The following question is considered: at which number of layers is a band gap of 4.565 eV obtained for BN (P-6m2), within 0.020 eV? It is answered by calculations with LDA in Quantum ESPRESSO 7.5. Relaxation of the crystal structures had been carried out with r2SCAN+rVV10 before the present calculations were made. The settings open to calculation are restricted to 1, 2, 3 and 5 layers.

A first calculation is made at 3 layers, giving 4.261 eV. Because the value is too low and the direction of the required change is not yet known, a second calculation is performed at 5 layers. The result is 4.205 eV.

The value moved away from the target. A run on the other side, at 2 layers, follows and yields 4.322 eV. Although the value moved towards the target, it did not reach it. The setting is therefore taken further, to 1 layer, which gives 4.575 eV. This value lies within the tolerance of the target, so the search is concluded after four runs.